## Mean nearest-neighbour distance of Si (diamond) as a function of share of Si replaced by Ge

Question: at which share of Si replaced by Ge does the mean nearest-neighbour distance of Si (diamond) reach 2.42 Å, within 0.01 Å? The answer is obtained from Tersoff calculations in LAMMPS 22 Jul 2025. Calculations are available only at 0, 25, 50, 75 and 100 %.

At 100 %, the calculation yields 2.45 Å.

Run 1 was placed at a boundary setting and returned a value above the target. All remaining candidates lie on one side of it. The next run, at 75 %, returned 2.42 Å. This satisfies the tolerance for the target value 2.42 Å, and the search ends after two runs.